The question addressed here is at which biaxial strain in the (0001) plane the band gap of MgZnO2 (R-3m) comes to 2.91 eV within 0.01 eV. Calculations with PBE in FLEUR MaX-R8.1 provide the answer. The geometries used here come from an earlier relaxation with PBEsol. Calculations are available only at the settings -4.5, -3, -1.5 and 0 %.

At 0 %, the initial run gives 2.66 eV. The value from the first run, made at the end of the available range, is too low. The search accordingly moves to the settings that remain on one side, beginning with -1.5 %, which gives 2.76 eV. The last step moved in the right direction but not far enough, so the next run is made at -3 %. It gives 2.84 eV. The last two runs, joined by a straight line, point to roughly -4.3 %. At -4.5 %, the closest setting that can be used, the result is 2.90 eV. With the result inside the tolerance, the search is complete after four runs.

In the order in which they were performed, the runs are as follows.

| strain (%) | band gap (eV) |
|---|---|
| 0 | 2.66 |
| -1.5 | 2.76 |
| -3 | 2.84 |
| -4.5 | 2.90 |